# Search for the biaxial strain in the (001) plane at which Si2P2O (Cmc2_1) reaches a set mean nearest-neighbour distance

The question is at which biaxial strain in the (001) plane the mean nearest-neighbour distance of Si2P2O (Cmc2_1) reaches 1.914 Å, within 0.001 Å. I answer it with PBE calculations in GPAW 26.7.0. I can run the calculations only at the following settings: -2, -1, 0, +1 and +2 %.

The first run, at +1 %, gives 1.909 Å. The result so far is too low. Since stretching a crystal usually moves its atoms apart, I move to +2 %, which gives 1.914 Å. That meets the target of 1.914 Å within the tolerance, and the search ends after two runs.